A hunt through crystals that contain oxygen for a given minimum direct gap

Candidate by candidate, PBE calculations in CP2K test 11 crystals that contain oxygen for a minimum direct gap within 0.080 eV of 3.633 eV. Each candidate's formation energy comes from earlier calculations and appears in the table below.

| candidate | structure | formation energy (eV/atom) |
|---|---|---|
| LaLuY2O6 | Cm | −3.4379 |
| ScZnInO4 | R3m | −2.1690 |
| RbYHf2O6 | P4/mmm | −3.2139 |
| SrZrSO2 | P4/mmm | −2.6791 |
| Cd3WPb3Sb2O14 | P321 | −1.1996 |
| HfSO | P2_13 | −2.6427 |
| VInO4 | P2/c | −1.9295 |
| CaPb2TeO6 | Fm-3m | −1.3815 |
| YV2BiO8 | I-4 | −2.4647 |
| ZrHfSi2O8 | I-4 | −3.0487 |
| LiRePb2O6 | Fm-3m | −1.5625 |

Earlier results for crystals that contain oxygen show that those with a higher formation energy mostly have a smaller minimum direct gap. This trend guides the choice of candidates. We begin with Cd3WPb3Sb2O14, which gives 2.478 eV. That is too low, so we pick a crystal with a lower formation energy: ScZnInO4, with −2.1690 eV/atom. It gives 1.699 eV. Against expectation, ScZnInO4 takes the result further from the target. The formation energy clearly does not settle everything, and the search goes on. Since the value lies below the target, we choose LaLuY2O6 for its lower formation energy, −3.4379 eV/atom. Its result is 3.606 eV. This is the crystal the search is after, found after three runs.